This search looked among 11 crystals that contain phosphorus for one with an estimated Vickers hardness of 4.4 GPa, within 0.1 GPa. Candidates were calculated one after another using SevenNet-l3i5 in SevenNet 0.13.0. For each candidate, the bulk modulus from earlier calculations is given here.

```json
[
  {"candidate": "B6PN5 (Cm)", "bulk modulus (GPa)": 308.05},
  {"candidate": "Al2GaIn5P8 (Fmm2)", "bulk modulus (GPa)": 63.58},
  {"candidate": "Ga4P3N (P-43m)", "bulk modulus (GPa)": 85.67},
  {"candidate": "AlGa4InP6 (P3m1)", "bulk modulus (GPa)": 68.74},
  {"candidate": "In3AsP2 (P3m1)", "bulk modulus (GPa)": 55.06},
  {"candidate": "Al3In5Sb5P3 (Pm)", "bulk modulus (GPa)": 47.45},
  {"candidate": "Al3BP4 (P-43m)", "bulk modulus (GPa)": 108.22},
  {"candidate": "Ga2In2SbP3 (Cm)", "bulk modulus (GPa)": 56.01},
  {"candidate": "Al2Ga5InP8 (I-4)", "bulk modulus (GPa)": 72.21},
  {"candidate": "Al4As3P (Cm)", "bulk modulus (GPa)": 71.41},
  {"candidate": "Ga5AsP4 (R3m)", "bulk modulus (GPa)": 69.07}
]
```

The choice of the next candidate was guided by earlier results for crystals that contain phosphorus: in these, a higher bulk modulus was mostly found together with a higher estimated Vickers hardness.

The first candidate was Ga2In2SbP3, with an estimated Vickers hardness of 4.6 GPa. This was too high, so a crystal with a lower bulk modulus came next: In3AsP2, with a bulk modulus of 55.06 GPa. It gave 4.4 GPa. The value was within the tolerance, so this crystal was taken as the result of the search.